## Locating the share of Hf replaced by Zr that yields a desired lattice parameter b for HfSnSe4 (single layer)

For HfSnSe4 (single layer), we vary the share of Hf replaced by Zr until the lattice parameter b matches 6.7957 Å to within 0.0020 Å, calculated with PBE in CP2K. Calculations are available only at 0, 25, 50, 75 and 100 %.

A first calculation at 50 % returns 6.7751 Å. This is too low, and one run does not show which direction raises it. A second run at 25 % gives 6.7643 Å. A straight line through the last two runs reaches the target at about 98 %. The nearest available setting, 100 %, gives 6.7954 Å. The search is complete after three runs, since this value matches the target within the tolerance.

The complete sequence of runs is given in the table below.

```
share replaced (%),b (Å)
50,6.7751
25,6.7643
100,6.7954
```